Here I determine, with PBEsol calculations in VASP, the pressure at which Zn2GaAgO4 (P2/m) has a lattice parameter c of 6.233 Å within 0.001 Å. Only the settings 0, 2, 4 and 6 GPa can be calculated here.

At 0 GPa, the first result is 6.244 Å.

The last result was too high. Since pressure usually shortens the lattice parameters, the target lies toward 2 GPa, and that run gave 6.233 Å. It meets the target of 6.233 Å within the tolerance, so I made no further runs.